I look among 9 crystals of space group P1 for one with a band gap of 0.266 eV, within 0.050 eV. Each candidate is calculated separately with PBEsol in VASP.

For each candidate I already have the mean atomic mass, shown in the table below.

| candidate | mean atomic mass (u) |
|---|---|
| GaIn3Te3Se | 109.49 |
| ScGa4In3N8 | 48.77 |
| MgAg2SiS4 | 49.55 |
| Zn2Cd3HgTe6 | 119.51 |
| Ga4SbAs2P | 72.68 |
| Mg4HfSi2SnN8 | 35.17 |
| ZnCu2GeTeSe3 | 78.70 |
| AlGa3InBP6 | 45.64 |
| Zn3Cd3Te4SeS | 96.23 |

To pick candidates, I rely on what earlier results show for crystals of space group P1: those with a higher mean atomic mass mostly have a smaller band gap.

Starting with ScGa4In3N8, I find 1.026 eV.

Too high. The next candidate should have a higher mean atomic mass, so I pick ZnCu2GeTeSe3 (78.70 u), which gives 0.000 eV.

The last two results, joined by a straight line, point to a mean atomic mass of about 70.94 u. I pick Ga4SbAs2P, the nearest remaining candidate with 72.68 u, which gives 0.279 eV.

That fits 0.266 eV within the tolerance, and the search ends after three runs.